### Finding a suitable surface energy among films that contain gallium

We have 8 films that contain gallium and want one with a surface energy of 0.574 J/m², within 0.050 J/m². The surface energy is calculated for one candidate at a time, with MACE-MPA-0 using MACE 0.3.16. Earlier calculations already give the mean nearest-neighbour distance of each candidate, as listed in the table below.

| candidate | crystal structure | film | mean nearest-neighbour distance (Å) |
|---|---|---|---|
| Ga2AgAsSe2(100) | I-4m2 | 6.0 Å | 2.4695 |
| AlGa3In2N6(10-10) | P31m | 4.9 Å | 1.9210 |
| ScAl2GaN4(010) | Cm | 8.1 Å | 1.8929 |
| AlGa2Bi3(100) | I-4m2 | 9.0 Å | 2.7565 |
| GaInSb2(010) | Cm | 11.6 Å | 2.9177 |
| LiGaO2(11-20) | R-3m | 5.8 Å | 1.9359 |
| Ga5As2P3(11-20) | R3m | 3.9 Å | 2.3541 |
| GaInN2(010) | R-3m | 6.4 Å | 2.0066 |

The choice is guided by earlier results for films that contain gallium. In these, a larger mean nearest-neighbour distance mostly comes with a lower surface energy.

First we calculate Ga2AgAsSe2(100) and obtain 0.405 J/m².

That is too low, so the next candidate should have a smaller mean nearest-neighbour distance: Ga5As2P3(11-20), at 2.3541 Å. It gives 0.596 J/m².

With this result the search ends: this crystal is the one that was looked for.